Question: which of these 10 crystals that contain scandium reaches an effective hole mass of 0.589 mₑ, within 0.050 mₑ? We answer it with AM05 in VASP, one candidate per run. Before these calculations, the structures were relaxed with a different method, PBE.

Earlier calculations provide one more number per candidate, the minimum direct gap. See the table.

```
candidate             minimum direct gap (eV)
YScInN3 (I4mm)                            0.6
ScAl2In3N6 (P31m)                         1.3
ScInN2 (R-3m)                             2.3
Sc2Si3N4O3 (P-42_1m)                      2.9
YScAl2O6 (Imm2)                           3.8
ScAlO3 (R3c)                              4.8
ScPb2SbO6 (Imm2)                          2.9
Sc5AlN6 (P31m)                            0.7
LaY2ScO6 (R3)                             4.4
YSc6InN8 (C2/m)                           0.3
```

We use a trend from earlier results. In crystals that contain scandium, a larger minimum direct gap usually comes with a larger effective hole mass.

The search begins with Sc5AlN6, which gives 0.373 mₑ.

This falls short. We try ScAl2In3N6, with a larger minimum direct gap of 1.3 eV. It gives 0.555 mₑ.

This matches the target of 0.589 mₑ. The search ends here.